**Tuning the mean nearest-neighbour distance of Al2SbP (R3m) by biaxial strain in the (0001) plane**

The task is to find the biaxial strain in the (0001) plane at which Al2SbP (R3m) has a mean nearest-neighbour distance of 2.4734 Å, within 0.0020 Å. The runs use r2SCAN in VASP. The set of possible settings is fixed. It consists of -1.2, 0, +1.2 and +2.4 %.

At −1.2 %, the first run gives 2.4416 Å. Because stretching a crystal usually moves its atoms apart and the current value is too low, the next setting to try is 0 %. This yields 2.4518 Å. By a linear estimate the target lies near +2.5 %. The nearest setting available is +2.4 %. Result: 2.4724 Å. The target was 2.4734 Å. This result is within the tolerance, so the search ends.